Search over biaxial strain in the (10-10) plane for a chosen strain normal to the plane of GeSn3Te4 (R3m)

For GeSn3Te4 (R3m) I look for the biaxial strain in the (10-10) plane that brings the strain normal to the plane to -0.931 %, give or take 0.200 %, using PBEsol in GPAW. The settings available to me are -2.4, -1.2, +1.2 and +2.4 %, and no others.

First run at -2.4 %: 2.174 %. The value so far is too high. Since a crystal that is stretched in a plane usually gets thinner across it, I moved to +1.2 %, which gives -1.022 %. That is inside the tolerance, and I need no further runs.